**Finding the pressure that gives Ge4TeSe3 (R3m) a set minimum optical phonon frequency**

The task: find the pressure that gives Ge4TeSe3 (R3m) a minimum optical phonon frequency of 53.3 cm⁻¹, within 2.0 cm⁻¹. We calculate with PBEsol in GPAW 26.7.0. We restrict the search to the settings we can compute, which are 0, 2, 4 and 8 GPa.

The search starts at 4 GPa, with a result of 38.2 cm⁻¹. Too low. To find the direction we need a second point. At 0 GPa the result is 53.6 cm⁻¹. The result is within the tolerance, so no further run is needed. Between the runs, exactly 53.3 cm⁻¹ lies at about 0.08 GPa.